The aim is to find the pressure at which BaSi2 (P-3m1) has a mean nearest-neighbour distance of 2.640 Å, to within 0.003 Å. Calculations use PET-OMAD-S in UPET 0.3.1. Only the settings 0, 1, 2 and 4 GPa can be computed, and the search is restricted to them.

A first run at 0 GPa yields 2.701 Å. Setting 1 GPa is tried next and gives 2.684 Å. The choice follows from the last result being too high, since pressure usually brings the atoms closer together. A linear estimate from the last two runs puts the target near 3.6 GPa. We run at 4 GPa, the closest available setting, and obtain 2.642 Å. That meets the target of 2.640 Å within the tolerance. The search ends after three runs.